The aim is to find which of 10 crystals of space group P-4m2 has a volume per atom of 16.096 Å³, to within 0.500 Å³. The volume per atom is calculated for one candidate at a time with MACE-MPA-0+D3(BJ) in MACE 0.3.16. The candidates, with their previously known mean atomic masses, are these:

```
candidate      mean atomic mass (u)
Hf3TiSe8                        101
CdHgI2Br2                       121
YScN2                            40
Al2AsP                           40
GaBN2                            27
Hf4SiGeSn2O16                    55
GaInAs2                          84
CdHgS2                           94
ScAlN2                           25
Al3BP2N2                         23
```

Previous results show a tendency, within crystals of space group P-4m2, for a higher mean atomic mass to go with a larger volume per atom. This informs the order in which candidates are examined. Starting with ScAlN2 gives a volume per atom of 12.240 Å³. The value falls short of the target, so the next candidate should have a higher mean atomic mass. YScN2, at 40 u, gives 16.119 Å³. That matches the target of 16.096 Å³ to within tolerance, so this crystal is the one sought, found after two runs.